To find out at which biaxial strain in the (100) plane the density of ScAl2Ga2InN6 (Cm) equals 4.920 g/cm³ within 0.004 g/cm³, a series of PBEsol runs was made in VASP. We only have calculations at -0.5, 0, +0.5 and +1 %, so those are the settings to choose from.

A first calculation at 0 % comes out at 4.973 g/cm³. The value so far is too high. Since stretching a crystal usually lowers its density, the next setting to try is +1 %, which gives 4.918 g/cm³. This is close enough to the target of 4.920 g/cm³, and the search ends after two runs. For exactly 4.920 g/cm³, interpolation between the runs suggests about +0.964 %.